Matching a chosen formation energy within crystals of space group P4/mmm

Aim: find among 9 crystals of space group P4/mmm one whose formation energy is −0.51 eV/atom, within 0.09 eV/atom. Candidates are run one by one with r2SCAN in VASP.

The mean nearest-neighbour distance of each candidate is known from earlier calculations:

| candidate | mean nearest-neighbour distance (Å) |
|---|---|
| WMoSi4 | 2.589 |
| Ti3Ga | 2.766 |
| NbZnAu6 | 2.814 |
| YAl2InAs4 | 2.741 |
| CuAgPt2 | 2.733 |
| GaAgRe2 | 2.634 |
| ScAlBi2O6 | 2.064 |
| Al2NiCu | 2.497 |
| W2MoO9 | 1.900 |

The choice is steered by earlier results for crystals of space group P4/mmm, in which mean nearest-neighbour distance and formation energy mostly rise together, a larger mean nearest-neighbour distance going with a higher formation energy.

The first candidate is CuAgPt2, and its formation energy comes out as −0.01 eV/atom. That is too high, so a crystal with a smaller mean nearest-neighbour distance is next: WMoSi4, whose mean nearest-neighbour distance is 2.589 Å. It gives −0.38 eV/atom. By a linear estimate the target sits at a mean nearest-neighbour distance of about 2.538 Å, so the next candidate is Al2NiCu, with 2.497 Å, the nearest of those left. Result: −0.48 eV/atom. This crystal meets the target of −0.51 eV/atom, so no further candidates need checking.